## Finding a target minimum direct gap among crystals of three elements

The task: find, among 12 crystals of three elements, one with a minimum direct gap of 0.865 eV, to within 0.200 eV. Each candidate is calculated separately with r2SCAN in VASP 6.6.1. The crystal structures were relaxed beforehand with PBEsol. For every candidate, we already know the mean atomic mass:

```json
[
  {"candidate": "ZrHfS4", "structure": "P2_1/c", "mean atomic mass (u)": 66},
  {"candidate": "MgCd4S5", "structure": "I-4m2", "mean atomic mass (u)": 63},
  {"candidate": "Al4As3P", "structure": "Amm2", "mean atomic mass (u)": 45},
  {"candidate": "LiAuTe4", "structure": "P2/c", "mean atomic mass (u)": 119},
  {"candidate": "AlBP2", "structure": "R3m", "mean atomic mass (u)": 25},
  {"candidate": "Al7BN8", "structure": "Cm", "mean atomic mass (u)": 19},
  {"candidate": "AlGa3Sb4", "structure": "R3m", "mean atomic mass (u)": 90},
  {"candidate": "MgMoN2", "structure": "P6_3/mmc", "mean atomic mass (u)": 37},
  {"candidate": "Cd2SeS", "structure": "R-3m", "mean atomic mass (u)": 84},
  {"candidate": "Zn3CdTe4", "structure": "Pm", "mean atomic mass (u)": 102},
  {"candidate": "ZrZnO3", "structure": "R3c", "mean atomic mass (u)": 41},
  {"candidate": "MgHg2S3", "structure": "I-4m2", "mean atomic mass (u)": 87}
]
```

Earlier results for crystals of three elements show that a higher mean atomic mass mostly goes with a smaller minimum direct gap. This guides the choice.

1. We start with MgCd4S5. The result is 1.945 eV.
2. Above the target. Next candidate: MgHg2S3, with a higher mean atomic mass of 87 u. Result: 0.900 eV.

This crystal meets the target of 0.865 eV. The search ends after two runs.